# Which biaxial strain in the (10-10) plane gives SiGe (wurtzite) the wanted mean nearest-neighbour distance

The mean nearest-neighbour distance of SiGe (wurtzite) is to be brought to 2.426 Å (tolerance 0.001 Å) by varying the biaxial strain in the (10-10) plane. Each run uses PET-OMat-S in UPET. Available settings for the runs: 0, +0.8, +1.6 and +2.4 %. No other values can be run.

At +2.4 % the first run gives 2.430 Å. With the value too high, +1.6 % is taken next, since stretching a crystal usually moves its atoms apart. Obtained: 2.427 Å. That meets the target 2.426 Å within tolerance. Search stopped after two runs.